**Finding the pressure that gives GaAuSe2 (P3m1) the wanted lattice parameter c**

The question here is which pressure gives GaAuSe2 (P3m1) a lattice parameter c of 6.603 Å, within 0.009 Å, and we settled it with PBE calculations in SIESTA. The available runs are restricted to 0, 1, 2 and 3 GPa, and intermediate settings were not computed.

The search began at 1 GPa, where the value is 6.714 Å. The value so far is too high, and since pressure usually shortens the lattice parameters, the next run moved to 2 GPa, which gave 6.653 Å. The last two runs, joined by a straight line, suggest roughly 2.8 GPa, and the nearest setting we could use, 3 GPa, yields 6.605 Å. This lies within the tolerance around the target of 6.603 Å, so the search ends after three runs.